Calculations in Quantum ESPRESSO with PBE are used here. They should find the biaxial strain in the (0001) plane at which Al2GaInO6 (R3) reaches a band gap of 2.94 eV, within 0.02 eV. We may pick from -2, -1, 0, +1 and +2 %. No other setting can be run.

The first run, at 0 %, gives 2.89 eV.
That is too low. One run does not show which way to go. So a second run follows at -1 %. It gives 3.00 eV.
No setting meets the tolerance. The target of 2.94 eV lies between the results for -1 % and 0 %, which are neighbours. Neither is close enough. The closest is 0 %, with 2.89 eV. A straight line between the two results reaches the target at about -0.5 %.